Adjusting biaxial strain in the (0001) plane to reach a target volume per atom in Al2O3 (R-3c)

Calculations at the r2SCAN+D3(BJ) level in the unnamed plane-wave code are used here to find at which biaxial strain in the (0001) plane the volume per atom of Al2O3 (R-3c) equals 8.234 Å³, within 0.020 Å³. For now, the runs are limited to the settings -1.5, -0.75, 0, +0.75 and +1.5 %.

The search begins at 0 %, which gives 8.424 Å³. Our value at this stage is too high, and stretching a crystal usually gives it more volume. The next setting is therefore -0.75 %, with a result of 8.328 Å³.

Using a straight line through the two latest results gives about -1.48 %, and the run at -1.5 %, the nearest setting, gives 8.233 Å³. Being within the tolerance, this result concludes the search.